For LaS (rock salt), the share of S replaced by Se giving a volume per atom of 27.65 Å³ within 0.20 Å³ is located with PBEsol calculations in SIESTA. The accessible settings are limited to 0, 25, 50, 75 and 100 %.

The calculation at 25 % comes first and gives 25.52 Å³.

The result is below the target. To find the direction, a second run is made at 0 %, which gives 24.71 Å³.

From a straight line through the last two results, the target lies at about 91 %. We run at 100 %, the nearest setting available, and obtain 27.78 Å³.

The target of 27.65 Å³ is thus met within tolerance, after three runs.